Question: which of the 10 films that contain silicon has a work function of 4.4 eV, within 0.1 eV? The work function is calculated with WC in SIESTA, one candidate at a time.

Earlier calculations give the following values of mean nearest-neighbour distance for the candidates.

| candidate | crystal structure | film | mean nearest-neighbour distance (Å) |
|---|---|---|---|
| Si3Sn3S2O10(010) | – | 10 Å, S at the surface | 1.904 |
| W3Mo2Si10(010) | Fmmm | 7.8 Å | 2.552 |
| Si3C(11-20) | R3m | 6.6 Å | 2.001 |
| Pt2Si(010) | Pnma | 7.3 Å | 2.422 |
| PdPtSiGe(100) | Pmn2_1 | 3.6 Å | 2.438 |
| Nb3GaSi3As2(100) | – | 10 Å, Ga at the surface | 2.582 |
| TiPdSi2(010) | P2_1/m | 7.0 Å | 2.427 |
| TiSi(100) | Cmmm | 9.1 Å | 2.623 |
| PdSi(001) | Pnma | 12.3 Å | 2.434 |
| NiSi2P3(100) | Imm2 | 3.5 Å | 2.238 |

The choice is guided by earlier results for films that contain silicon, in which those with a larger mean nearest-neighbour distance mostly have a smaller work function.

First candidate: Pt2Si(010), with a work function of 4.9 eV. Too high. Next candidate, larger in mean nearest-neighbour distance: TiSi(100) (2.623 Å), with 3.7 eV. Estimate (straight line, last two results): mean nearest-neighbour distance of 2.506 Å. Remaining candidate closest to it: W3Mo2Si10(010), 2.552 Å. Result: 4.4 eV. The result matches the target 4.4 eV, so this is the crystal looked for. The search stops after three runs.